Using PBEsol in VASP 6.6.1, we look for the pressure that brings the lattice parameter a of Al2Au (antifluorite) to 5.9141 Å, allowing a tolerance of 0.0100 Å. No settings other than 0, 4, 8, 12 and 16 GPa were considered in the runs.

The search opens with a run at 0 GPa, which gives 6.0014 Å. The current value is too high, and the physics offers a clear guide here: pressure usually shortens the lattice parameters. Following this, the search turns to 8 GPa, where the value is 5.8819 Å.

Fitting a straight line to the last two results gives an estimate of about 5.8 GPa. The nearest available choice is 4 GPa, where the calculation returns 5.9373 Å. Between the adjacent settings 4 GPa and 8 GPa, the results enclose the target of 5.9141 Å, but each lies outside the tolerance, so no setting qualifies. The closest result, 5.9373 Å, comes from 4 GPa. A linear estimate puts the crossing at about 5.7 GPa.

The table below lists every run described above, in the order in which it was carried out.

```
pressure (GPa)   a (Å)
0               6.0014
8               5.8819
4               5.9373
```